## Screening films with (010) faces by ionisation energy

The goal is a crystal with an ionisation energy of 6.04 eV, within 0.10 eV. The candidates are 11 films with (010) faces. We compute them one after another with PBE in SIESTA. Structural relaxation preceded these calculations and used PBEsol.

The table gives the band gap of the candidates, taken from earlier calculations.

\begin{tabular}{lrrr}
\hline
candidate & crystal structure & film & band gap (eV) \\
\hline
Ta2O5(010) & Pmmn & 6.5 Å & 1.83 \\
Cu2SnS3(010) & Cc & 17.1 Å & 0.15 \\
AlGa2SbAs2(010) & Imm2 & 8.3 Å & 0.82 \\
TaNbO5(010) & P2\_1/m & 5.7 Å & 2.17 \\
TaAlO4(010) & Pbcn & 5.6 Å & 4.42 \\
Y2ScInN4(010) & C2/m & 6.7 Å & 0.92 \\
Si2GeC(010) & Cm & 3.5 Å & 0.89 \\
Al6SbAs3P2(010) & Cm & 12.1 Å & 0.71 \\
AlGa4SbAs4(010) & Cm & 6.1 Å & 0.17 \\
YNbO4(010) & P2/c & 10.8 Å & 3.13 \\
YSc2In2N5(010) & Immm & 9.3 Å & 1.42 \\
\hline
\end{tabular}

Previous results on films with (010) faces indicate that the ionisation energy is mostly higher where the band gap is larger. The search relies on this trend.

1. We start with Y2ScInN4(010), which gives 3.36 eV.
2. This falls short of the target. The next candidate has a larger band gap. We choose TaAlO4(010), with 4.42 eV, which yields 7.46 eV.
3. A linear estimate from the last two results suggests a band gap near 3.21 eV. The closest remaining candidate is YNbO4(010), with 3.13 eV. Its result is 6.76 eV.
4. We draw a straight line through the last two results. It places the target near a band gap of 1.80 eV. The nearest remaining candidate, Ta2O5(010) at 1.83 eV, gives 5.41 eV.
5. The last two results define a straight line. It meets the target at a band gap of roughly 2.44 eV. We take TaNbO5(010) (2.17 eV), the nearest candidate left, and obtain 5.99 eV.

With this result inside the tolerance, the search identifies this crystal and stops.